Searching crystals of space group R3 for a wanted volume per atom

Among 15 crystals of space group R3, we are looking for one whose volume per atom is 8.54 Å³, to within 0.60 Å³. Each candidate is calculated in turn with LDA in SIESTA 5.4.2. The table below lists the mean atomic mass of each candidate, which is already known.

<table>
<tr><th>candidate</th><th>mean atomic mass (u)</th></tr>
<tr><td>Li7NbO6</td><td>16.96</td></tr>
<tr><td>Li7TaSe6</td><td>50.24</td></tr>
<tr><td>MgZnSn2O6</td><td>42.31</td></tr>
<tr><td>YScAl2O6</td><td>28.38</td></tr>
<tr><td>MgCdGe2O6</td><td>37.80</td></tr>
<tr><td>InBP2</td><td>46.89</td></tr>
<tr><td>ScAlGa2Se6</td><td>68.52</td></tr>
<tr><td>Cr2SiGeTe6</td><td>97.03</td></tr>
<tr><td>ScAl3O6</td><td>22.19</td></tr>
<tr><td>YIn3O6</td><td>52.94</td></tr>
<tr><td>InBAs2</td><td>68.87</td></tr>
<tr><td>Sc2GaInSe6</td><td>74.83</td></tr>
<tr><td>Co3PtSi4</td><td>60.53</td></tr>
<tr><td>Y2ScAlO6</td><td>34.57</td></tr>
<tr><td>Co3NiSi4</td><td>43.48</td></tr>
</table>

For crystals of space group R3, earlier results point to a simple trend: the mean atomic mass and the volume per atom tend to rise together, so a higher mean atomic mass mostly means a larger volume per atom. That trend guides our choice.

We begin with Co3PtSi4, which gives 11.27 Å³.

The value lies above the target, so we turn to Li7TaSe6, whose mean atomic mass of 50.24 u is lower. It comes out at 18.94 Å³.

Here the rule of thumb did not hold, since Li7TaSe6 moved the result away from the target. The mean atomic mass is only part of the picture, and the search continues. We are too high, which points to a crystal with a lower mean atomic mass. With 16.96 u, Li7NbO6 fits, and it gives 8.93 Å³.

This crystal matches the target of 8.54 Å³, so the search ends after three runs.